### Finding the biaxial strain in the (001) plane that gives AlB3As4 (P-43m) the wanted mean nearest-neighbour distance

At what biaxial strain in the (001) plane does the mean nearest-neighbour distance of AlB3As4 (P-43m) come to 2.0976 Å, within 0.0020 Å? This is settled by calculations with tblite 0.8.0 using GFN1-xTB. In practice this question can only be addressed at -4.5, -3, -1.5 and 0 %, since these are the only settings at which runs are possible.

The opening run is made at 0 % and returns 2.1265 Å.

The result so far was too high, and since stretching a crystal usually moves its atoms apart, the next run used -3 %, which gave 2.0983 Å.

The result is therefore close enough to the target, and the search concluded after two runs.